We search 13 crystals of three elements for a formation energy of -0.5090 eV/atom, within 0.0900 eV/atom, calculating one candidate at a time with r2SCAN in VASP.

From earlier calculations, the mean nearest-neighbour distance of each candidate is already known, and the values are listed below.

```
candidate,structure,mean nearest-neighbour distance (Å)
TiWC,R3m,2.11
In3SbAs2,P2/m,2.86
Mn2CdO4,I4_1/a,1.96
Ga2TeS,P4/mmm,2.79
SrPdPt,P-4m2,2.92
CaWO3,cubic perovskite,2.14
Ag12SnSb3,Fmm2,2.94
HfTa2N3,P-3m1,2.22
NbAlNi2,Heusler,2.57
TaAlO4,I4_1md,1.91
Sn5Se3S2,C2/m,2.93
Bi5Sb3S12,Pm,2.59
Nb2AsN,Pc,2.22
```

Earlier results for crystals of three elements show that those with a larger mean nearest-neighbour distance mostly have a higher formation energy, and we use this to guide the choice of the next candidate. The search starts with Bi5Sb3S12, for which the result is -0.3808 eV/atom. Since the result is above the target, we turn to a crystal with a smaller mean nearest-neighbour distance, namely NbAlNi2 (2.57 Å). It gives -0.4645 eV/atom. This crystal satisfies the target of -0.5090 eV/atom, which ends the search.